Task: find the biaxial strain in the (111) plane at which LaAlO3 (cubic perovskite) has a mean nearest-neighbour distance of 2.0713 Å, within 0.0020 Å. The runs use PBE in Quantum ESPRESSO. The available settings are -2, -1, 0, +1 and +2 %, and no others.

At -2 %, the first run gives 2.0406 Å.
The value so far is too low. We know that stretching a crystal usually moves its atoms apart. So the next setting is -1 %. It gives 2.0535 Å.
A straight line through the last two runs reaches the target at about +0.4 %. The nearest available setting is 0 %. It gives 2.0666 Å.
The last step went the right way, but not far enough. The next run is at +1 %, further on. It gives 2.0747 Å.
The search ends without a match. 2.0713 Å falls between the results of the neighbouring settings 0 % and +1 %, but neither is within the tolerance. The closest is +1 %, at 2.0747 Å. Interpolating in a straight line gives about +0.6 %.